The aim is to find the isotropic strain that brings the band gap of Cs2AgBiBr6 (Fm-3m) to 1.25 eV, with a tolerance of 0.01 eV. Runs were done with PBEsol in the unnamed plane-wave code. Runs can only be performed at the following settings: 0, +0.75, +1.5, +2.25 and +3 %.

The initial run was done at 0 % and yields 1.10 eV. The first run was made at an extreme of the available settings, and its result was too low. Only settings on one side therefore remain, so +0.75 % was tried next. This gave 1.13 eV.

A linear estimate from the last two runs puts the target at about +3.75 %. The closest setting available, +3 %, was used and gives 1.25 eV. The target of 1.25 eV is thus met within tolerance, and the search stops here.